Using PBEsol in the unnamed plane-wave code, we calculate the ionisation energy of 14 films with (11-20) faces one after the other until one reaches 4.982 eV within 0.100 eV.

The table below lists the band gap for every candidate, taken from earlier calculations.

\begin{tabular}{lrrr}
\hline
candidate & crystal structure & film & band gap (eV) \\
\hline
BaMg2As2(11-20) & P-3m1 & 6.7 Å & 0.661 \\
ScInS2(11-20) & P6\_3/mmc & 5.5 Å & 0.856 \\
GaSb(11-20) & wurtzite & 4.3 Å & 1.252 \\
GaBiTeO6(11-20) & P312 & 7.8 Å & 1.957 \\
LiCuBrCl(11-20) & P3m1 & 9.7 Å & 2.109 \\
Zn2BeTeSe2(11-20) & P3m1 & 4.0 Å & 2.685 \\
ScZn2Te3H(11-20) & P-6m2 & 3.9 Å & 0.715 \\
MgZnSe2(11-20) & – & 8 Å, Se at the surface & 2.263 \\
MgCdTe2(11-20) & P3m1 & 11.4 Å & 1.923 \\
AlGa2InSb4(11-20) & R3m & 8.8 Å & 0.651 \\
SrBi2O6(11-20) & P-31m & 11.1 Å & 0.874 \\
Y3AlN4(11-20) & R-3m & 6.7 Å & 1.125 \\
Si4GeC(11-20) & P3m1 & 3.6 Å & 0.582 \\
La2MgHfO6(11-20) & – & 11 Å, O at the surface & 3.838 \\
\hline
\end{tabular}

For films with (11-20) faces, previous results indicate that band gap and ionisation energy mostly rise together, so that a larger band gap points to a higher ionisation energy. This serves as a guide in the search. The first candidate is SrBi2O6(11-20), and its ionisation energy comes out as 6.969 eV. Since the result exceeds the target, the next candidate has a smaller band gap. We take Si4GeC(11-20) (0.582 eV) and find 4.983 eV. This crystal matches the target 4.982 eV and ends the search after two runs.